Choosing the biaxial strain in the (110) plane for a set mean nearest-neighbour distance in Si2Sn (I-4m2)

At which biaxial strain in the (110) plane does the mean nearest-neighbour distance of Si2Sn (I-4m2) reach 2.4766 Å, within 0.0010 Å? Calculations with LDA in GPAW 26.7.0 answer this. The available settings are limited to -1.6, -0.8, 0, +0.8 and +1.6 %.

The first run is at -1.6 % and gives 2.4544 Å. So far the value is too low. It is known that stretching a crystal usually moves its atoms apart. This points to 0 % as the next setting. The result is 2.4689 Å. The linear estimate from the last two runs is about +0.85 %. The next run uses the nearest available setting, +0.8 %, and gives 2.4764 Å. This matches the target of 2.4766 Å within the tolerance. The search stops here.